In this exercise I search 12 films that contain oxygen for a band gap of 5.093 eV, within 0.200 eV, calculating one candidate at a time with r2SCAN in the unnamed plane-wave code.

From earlier calculations I already know the mean nearest-neighbour distance of every candidate:

\begin{tabular}{lrrr}
\hline
candidate & crystal structure & film & mean nearest-neighbour distance (Å) \\
\hline
Ba2LuCu3O6(101) & P4/mmm & 7.2 Å & 2.0132 \\
SiO2(110) & rutile & 6.0 Å & 1.6918 \\
InCu3O2(0001) & R-3m & 16.2 Å & 1.9255 \\
Zr13Ti2O10(10-11) & – & 12 Å, Ti at the surface & 2.1683 \\
CaLi2SiO4(100) & I-42m & 12.6 Å & 1.7905 \\
Ag2O3(010) & Fdd2 & 6.5 Å & 1.9658 \\
CaZnO2(11-20) & R-3m & 4.8 Å & 2.1150 \\
ScInCdO4(11-20) & R3m & 3.5 Å & 2.0449 \\
RuO2(001) & rutile & 15.5 Å & 1.9090 \\
LiTaO3(11-20) & R3c & 10.3 Å & 1.8886 \\
TiIr2WO8(010) & Immm & 9.7 Å & 1.9220 \\
ZnGeO3(100) & Pnma & 5.1 Å & 1.8479 \\
\hline
\end{tabular}

Among films that contain oxygen, earlier results show that a larger mean nearest-neighbour distance mostly comes with a smaller band gap. So I use the mean nearest-neighbour distance to decide which candidate to try.

My first calculation is for TiIr2WO8(010), which gives 0.000 eV. The result is below the target. I therefore choose SiO2(110), with a smaller mean nearest-neighbour distance of 1.6918 Å, and get 5.079 eV. This is the crystal I was looking for, so the search ends after two runs.